### Worked example: searching crystals of space group R3 for a target bulk modulus

Our goal is a crystal with a bulk modulus of 180.5 GPa, allowing 6.0 GPa either way. There are 13 crystals of space group R3 to choose from, and each calculation, done with PET-OMat-S in UPET 0.3.1, covers one of them. For each candidate, the volume per atom is known from earlier calculations and is shown in the table.

<table>
<tr><th>candidate</th><th>volume per atom (Å³)</th></tr>
<tr><td>Al4CoPt3</td><td>14.211</td></tr>
<tr><td>Cd2GePbO6</td><td>12.693</td></tr>
<tr><td>ScFeBi2O6</td><td>13.472</td></tr>
<tr><td>LaFe2SbO6</td><td>12.747</td></tr>
<tr><td>Y3Au3Se5S</td><td>27.366</td></tr>
<tr><td>Cr2AlGaO6</td><td>9.849</td></tr>
<tr><td>YAl3O6</td><td>9.888</td></tr>
<tr><td>Cd2WGeO6</td><td>14.174</td></tr>
<tr><td>Hf3Nb3SnSb</td><td>20.242</td></tr>
<tr><td>ScAl3Ga4S12</td><td>18.653</td></tr>
<tr><td>Ca3SiGe5</td><td>23.275</td></tr>
<tr><td>CoNi2TeO6</td><td>10.856</td></tr>
<tr><td>InCo3O6</td><td>9.690</td></tr>
</table>

This trend holds for crystals of space group R3 in earlier results: a larger volume per atom mostly comes with a lower bulk modulus. It helps us decide which candidate to try.

1. First up is Hf3Nb3SnSb, with a result of 126.6 GPa.
2. Being below the target, the result points to a smaller volume per atom. For Al4CoPt3 (volume per atom 14.211 Å³), the calculation gave 175.3 GPa.

That matches the target of 180.5 GPa, so the search ends with this crystal.